Finding a crystal with a chosen mean nearest-neighbour distance among crystals that contain boron

The task is to find, among 11 crystals that contain boron, one whose mean nearest-neighbour distance is 2.1244 Å to within 0.0200 Å. Each candidate is calculated in turn with PET-OMat-S in UPET. To guide the search we use the mean atomic mass, already known for each candidate and listed below.

```
candidate	mean atomic mass (u)
InAg2BSe4 (I-4)	82.16
CoNiB2 (I-4m2)	34.81
EuB6 (Pm-3m)	30.97
FeCoB (Ima2)	41.86
In3BP4 (Pm)	59.90
AlIn2B2P5 (R3m)	43.31
B3SbP2 (P3m1)	36.02
InB2AsP2 (I-4m2)	45.55
CoPtB2 (P2_1/m)	68.91
BaRh2B2 (I4/mmm)	72.95
BaZrB2O6 (R-3)	34.62
```

Among crystals that contain boron, a higher mean atomic mass has mostly gone with a larger mean nearest-neighbour distance in earlier results. This tells us where to look first. The first candidate is B3SbP2, and its mean nearest-neighbour distance comes out as 2.0014 Å. We fell short, so next comes InB2AsP2, whose mean atomic mass of 45.55 u is higher. Its result is 2.1283 Å. So this crystal fits the target within the tolerance, and we stop here.